Which of the crystals that contain oxygen has the wanted band gap

This record follows a search through 15 crystals that contain oxygen for a band gap of 3.350 eV, within 0.100 eV. Each candidate is calculated in turn with HSE06+D3(BJ), using VASP. All crystal structures were first relaxed with PBE, and the calculations were then done on those structures. The mean atomic mass of each candidate is already known and is listed below.

| candidate | structure | mean atomic mass (u) |
|---|---|---|
| ZnCdO2 | P3m1 | 52 |
| CdHgC2O6 | R-3 | 43 |
| SiGe3O8 | P-4m2 | 31 |
| Na5Li3O4 | P-43m | 17 |
| GeO2 | rutile | 35 |
| Cu2O | Pn-3m | 48 |
| SrBiClO2 | Cmcm | 73 |
| Cs6Br4O | R-3c | 103 |
| Si2Ge2SN4O | Cm | 31 |
| GeO2 | Fd-3m | 35 |
| CsLi3O2 | P-3m1 | 31 |
| MgZn3O4 | Cm | 36 |
| Sr2Bi2BrClO4 | Amm2 | 77 |
| MgZnO2 | P3m1 | 30 |
| AlGaO3 | R-3 | 29 |

We rely on a trend seen in earlier results for crystals that contain oxygen. Those with a higher mean atomic mass mostly have a smaller band gap.

1. The search begins with Na5Li3O4, and the result is 4.065 eV.
2. The result lies above the target, so the search moves to a higher mean atomic mass. MgZnO2, at 30 u, gives 3.393 eV.

That matches the target of 3.350 eV, so this crystal is the one sought.